**A target Young's modulus among crystals of three elements**

I look for a Young's modulus of 79 GPa, within 6 GPa, among 11 crystals of three elements. The calculations are done with MACE-MPA-0+D3(BJ) in MACE 0.3.16, one crystal at a time. From earlier calculations I already know the mean nearest-neighbour distance of each candidate:

| candidate | structure | mean nearest-neighbour distance (Å) |
|---|---|---|
| Ge2SnN4 | P2_1/m | 1.87 |
| KBiS2 | R-3m | 2.92 |
| Sb4Te3S3 | P2_1/m | 2.69 |
| PbGeO3 | Cmcm | 2.06 |
| Al2In3As5 | Cm | 2.53 |
| LuGaO3 | R32 | 2.05 |
| YSc4N5 | R-3m | 2.27 |
| Ga2GeS | I-42d | 2.41 |
| Hf2Se3S | P3m1 | 2.62 |
| Bi4Te3S3 | P2/m | 2.87 |
| Al3GaSe6 | R3 | 2.50 |

Earlier results tell me that, for crystals of three elements, the Young's modulus mostly goes down when the mean nearest-neighbour distance goes up. This guides which candidate I try next.

My first choice is Sb4Te3S3, with a result of 18 GPa. The value falls short, so I look for a smaller mean nearest-neighbour distance and pick Al2In3As5, at 2.53 Å. Its result is 66 GPa. Drawing a straight line through the two latest points, I expect the target at a mean nearest-neighbour distance of about 2.49 Å. I take Al3GaSe6, at 2.50 Å, the nearest one left, and obtain 80 GPa. The result lies within the tolerance of the target, which makes this the crystal I wanted.